At which share of Au replaced by Na does the mean nearest-neighbour distance of Au (bcc) reach 2.86 Å, within 0.02 Å? Calculations with PBE in VASP 6.6.1 answer this. The available settings are 0, 25, 50, 75 and 100 %. Runs at other settings are not possible.

At 75 %, the first calculation gives 3.18 Å. The result lies above the target, and a single run gives no direction. The run at 25 % gives 2.90 Å. Since the last step fell short, the next run goes on to 0 % and gives 2.86 Å. This is within the tolerance, so the search ends.

The complete list of runs, in chronological order, is as follows.

```
share replaced (%)  mean nearest-neighbour distance (Å)
75                                                 3.18
25                                                 2.90
0                                                  2.86
```